At which pressure does BiSbTe3 (R3m) reach a density of 7.505 g/cm³, within 0.040 g/cm³? I worked this out with PET-OMat-S+D3(BJ) calculations in UPET. Keep in mind that the calculations can only be done at 0, 1.5, 3 and 4.5 GPa.

The run at 0 GPa came first, with 7.200 g/cm³.

With the current value too low, and given that pressure raises the density, the sensible next step was 3 GPa. It produced 7.730 g/cm³.

A straight line through the last two runs reaches the target at about 1.7 GPa. The nearest setting available is 1.5 GPa, which gave 7.491 g/cm³.

The target is met at 1.5 GPa, with 7.491 g/cm³, and the search took three runs.